**Finding a desired minimum direct gap among crystals that contain nitrogen**

Target: a minimum direct gap of 1.43 eV, within 0.10 eV. Candidates: 15 crystals that contain nitrogen. Method: RPBE in Quantum ESPRESSO 7.5, one candidate per run. Before these calculations, all structures had been relaxed with PBEsol. The mean atomic mass is known for every candidate. It is listed below.

```
candidate   structure  mean atomic mass (u)
Sc2GaIn3N6         Cm                 49.01
Sn2CN4           Aea2                 43.64
YScAlN3          Imm2                 33.81
Si2CN4         P2_1/m                 17.74
Si3Ge3N8          P-6                 29.59
Sc6InN7          R-3m                 34.47
K2S3N2O3           Pm                 25.04
GaInN2           P3m1                 53.14
Si2GeN4        P2_1/m                 26.40
Y2ScInN4         C2/m                 49.20
Si3Ge3N8           R3                 29.59
GaInN2            R3m                 53.14
Y2ScInN4          R3m                 49.20
Cs2S3N2O3          Pm                 43.80
Si2PbN4        P2_1/m                 45.63
```

Earlier results for crystals that contain nitrogen show that a higher mean atomic mass mostly goes with a smaller minimum direct gap. This guides the choice.

1. The search begins with Si3Ge3N8 (R3), which gives 3.28 eV.
2. This is too high, so a crystal with a higher mean atomic mass is next: Y2ScInN4 (C2/m), with 49.20 u. It gives 1.49 eV.

The tolerance is met. The search is complete after two runs.